The aim is to find which of 8 crystals that contain selenium has an effective hole mass of 0.68 mₑ, within 0.06 mₑ. The effective hole mass is calculated with HSE06+D3(BJ) in the unnamed code, one candidate at a time.

The minimum direct gap of each candidate is known from earlier calculations:

| candidate | minimum direct gap (eV) |
|---|---|
| SeC2S2N2 (Pnma) | 3.60 |
| PH2SeC8F3 (P-1) | 2.17 |
| H3Se2C4NO (P-1) | 1.39 |
| La2SeCl2F2 (R-3m) | 3.67 |
| Sn3SeS5 (R3) | 2.22 |
| Zn2SiGeSe6 (R3) | 1.14 |
| Hf3SeS5 (R3) | 2.22 |
| GaInSeS2 (Cmc2_1) | 2.62 |

Earlier results for crystals that contain selenium show that those with a larger minimum direct gap mostly have a larger effective hole mass, which guides the choice.

We start with La2SeCl2F2, which gives 0.90 mₑ. The value is above the target. A candidate with a smaller minimum direct gap, GaInSeS2 at 2.62 eV, gives 0.70 mₑ. The result meets the target of 0.68 mₑ within tolerance, and the search ends with this crystal after two runs.